We searched 13 lead-doped crystals that contain nitrogen for a substitution energy of 6.784 eV within 0.300 eV, calculating one candidate at a time with PBE in VASP.

The change in volume per atom of each candidate is known from earlier calculations and listed below.

```
candidate  crystal structure                      defect  change in volume (%)
ScAlN2                  C2/m  Pb-doped, cell of 24 atoms                   8.0
InAlN2                    Cm  Pb-doped, cell of 36 atoms                   3.7
Sc2AlN3                 Immm  Pb-doped, cell of 30 atoms                   3.3
Ti5C2N3                 C2/m  Pb-doped, cell of 30 atoms                   3.8
TaNbCN                  P3m1  Pb-doped, cell of 36 atoms                   2.7
InBN2                  P-4m2  Pb-doped, cell of 32 atoms                   1.6
GaAlN2                   R3m  Pb-doped, cell of 28 atoms                   4.3
Y3Sc2AlN6               P3m1  Pb-doped, cell of 36 atoms                   2.0
HfWN2                  P-6m2  Pb-doped, cell of 36 atoms                   1.9
YSc2In2N5               R-3m  Pb-doped, cell of 30 atoms                   1.9
AlN                rock salt  Pb-doped, cell of 54 atoms                   4.0
Sc2InN3                P-3m1  Pb-doped, cell of 36 atoms                   1.4
Ta2WMoN4               P-6m2  Pb-doped, cell of 32 atoms                   3.2
```

Following earlier results for lead-doped crystals that contain nitrogen, in which a larger change in volume per atom mostly came with a higher substitution energy, the choice is made accordingly. We start with Pb-doped Ti5C2N3, which gives 9.270 eV. Above the target, hence Pb-doped Y3Sc2AlN6 next, whose change in volume per atom of 2.0 % is smaller. Result: 6.631 eV. This lies close enough to the target of 6.784 eV, which makes this crystal the answer.